For GeS (rock salt), the aim was to find the pressure at which the volume per atom came to 18.52 Å³, to within 0.10 Å³. This was done by calculations with LDA, using CP2K 2026.2. Calculations could be performed at 0, 5, 10 and 15 GPa, and at these settings alone.

Starting at 15 GPa, the calculation gave 15.94 Å³. The value obtained so far was too low. Since pressure lowers the volume per atom, the next run used 5 GPa, which gave 17.44 Å³. A straight line through the last two runs reached the target at about -2.2 GPa. The nearest available setting was 0 GPa, which gave 18.50 Å³. This result met the target of 18.52 Å³ within the tolerance, which ended the search after three runs.